## Shear modulus across crystals of space group P3m1: a targeted search

The question is which of 11 crystals of space group P3m1 reaches a shear modulus of 12.5 GPa to within 1.0 GPa. Candidates are calculated one after another with PET-MAD-S 1.6 in UPET 0.3.1.

The mean nearest-neighbour distance of each candidate is known from earlier calculations and is listed below.

| candidate | mean nearest-neighbour distance (Å) |
|---|---|
| Mg6TeSe3S2 | 2.533 |
| SnPbSeS | 2.843 |
| AlGa2As2P | 2.413 |
| Sr4Al3InSn4 | 2.978 |
| Cd6Te2SeS3 | 2.609 |
| MgSnN2 | 2.045 |
| Hg4Se3S | 2.641 |
| Mg4TeSe3 | 2.602 |
| Cd5HgTe3S3 | 2.642 |
| Mg2PBr | 2.567 |
| CuSbS2 | 2.392 |

The choice is guided by earlier results for crystals of space group P3m1: in most of them, a larger mean nearest-neighbour distance is accompanied by a lower shear modulus.

The first candidate is CuSbS2, and its shear modulus comes out at 24.2 GPa. Too high. Moving to a larger mean nearest-neighbour distance, the search takes Mg2PBr, whose mean nearest-neighbour distance is 2.567 Å, and obtains 21.8 GPa. This is too high, so a crystal with a larger mean nearest-neighbour distance is taken next: Cd5HgTe3S3, with 2.642 Å. It gives 12.1 GPa. This crystal is therefore the one sought, and no further candidates are examined.